Out of 11 crystals that contain tellurium, we look for a crystal whose band gap comes to 1.89 eV, allowing 0.07 eV. Its band gap is computed candidate by candidate with LDA in GPAW. It should be kept in mind that the geometries come from a prior relaxation with HSE06.

For each candidate, the mean atomic mass is known in advance, as shown in the following table.

```
candidate,structure,mean atomic mass (u)
SiTe2,P4_12_12,94.43
Ga2Cu2Te3S,C2,85.17
GaCuTe2,I-42d,97.12
GeTe2,P4_12_12,109.28
Zn6Te5S,P31m,88.53
TeO2,P4_12_12,53.20
AlAgTe2,I-42d,97.51
In2Ag2TeSe3,C2,101.24
Na3VTe4,P-43m,78.79
CdCuAgSiTe4,I-4,102.79
AlGaTeS2,Imm2,57.69
```

Among crystals that contain tellurium, a higher mean atomic mass has mostly gone together with a smaller band gap in earlier results, and the search uses this to decide which candidate to try.

Taking GeTe2 first, we obtain 0.39 eV. Since the value lies below the target, we turn to a crystal with a lower mean atomic mass, namely Na3VTe4 with 78.79 u, and obtain 0.96 eV. Being below the target, the result points toward a lower mean atomic mass, so we calculate AlGaTeS2 (57.69 u) and find 1.87 eV. With that, the search is over, since this crystal matches the target within the tolerance after three runs.